Using Quantum ESPRESSO with PBEsol+D3(BJ), we screen 9 crystals of three elements one by one for a band gap of 0.57 eV within 0.10 eV. Before these calculations, each structure was relaxed with r2SCAN.

Already known for all candidates is the mean atomic mass, shown below.

| candidate | structure | mean atomic mass (u) |
|---|---|---|
| SrPbO3 | I4/mcm | 69 |
| Ga4CO4 | Cmc2_1 | 39 |
| Ag2AuSn | P3m1 | 133 |
| In6As5P | Cm | 91 |
| NaMgSb | P4/nmm | 56 |
| Zn4SeS3 | P-43m | 55 |
| Ba2GeO4 | I4/mmm | 59 |
| CdGeAs2 | I-42d | 84 |
| MgCdTe2 | R3m | 98 |

The choice is guided by earlier results for crystals of three elements: those with a higher mean atomic mass mostly have a smaller band gap. We start with Ga4CO4, whose band gap comes out as 2.73 eV. To lower the result, the next candidate has a higher mean atomic mass: MgCdTe2 at 98 u, yielding 1.20 eV. A linear estimate places the target near a mean atomic mass of 122 u. The closest remaining candidate, Ag2AuSn at 133 u, yields 0.00 eV. No untried candidate has a mean atomic mass between 98 u and 133 u, the interval implied by the results so far and by the rule guiding the search. The search therefore ends without a match. The closest result is 0.00 eV, for Ag2AuSn.